**A target formation energy among crystals of 5 elements**

There are 10 crystals of 5 elements to choose from, and the target is a formation energy of -1.70 eV/atom, within 0.10 eV/atom. Each candidate gets its own PBEsol calculation in VASP. Previous calculations supply the mean nearest-neighbour distance for all of the candidates, collected here.

```
candidate      structure  mean nearest-neighbour distance (Å)
ZrHfSnPbO6          Imm2                               2.1109
Zn3CdTe2SeS           Cm                               2.4682
Na2InH4ClO4       P4/nmm                               1.4102
Sr4Ta2AlGaO12       P4/m                               2.0849
TaNbVCN2              Pm                               2.0534
ZrHfTi2Nb2N6          C2                               2.1542
Cu4Hg2GeSnO8        Amm2                               1.9263
Ga3In3SbAs2P3         Cm                               2.4752
Zn2Cd2Te2SeS        Amm2                               2.5100
Al2GaInAs3N         Amm2                               2.2458
```

A useful pattern holds for crystals of 5 elements in earlier results: a larger mean nearest-neighbour distance mostly comes with a higher formation energy.

Starting with Zn2Cd2Te2SeS, the calculation gives -0.48 eV/atom. Since the value is above the target, ZrHfSnPbO6 follows, its mean nearest-neighbour distance of 2.1109 Å being smaller. It returns -2.58 eV/atom. Joining the last two results with a straight line points to a mean nearest-neighbour distance of roughly 2.2781 Å. That makes Al2GaInAs3N, with 2.2458 Å, the next choice. It returns -0.20 eV/atom. The last two points suggest, along a straight line, a mean nearest-neighbour distance near 2.1608 Å. Among those left, ZrHfTi2Nb2N6 is closest at 2.1542 Å, and its result is -1.71 eV/atom. This crystal fits, and the search ends here.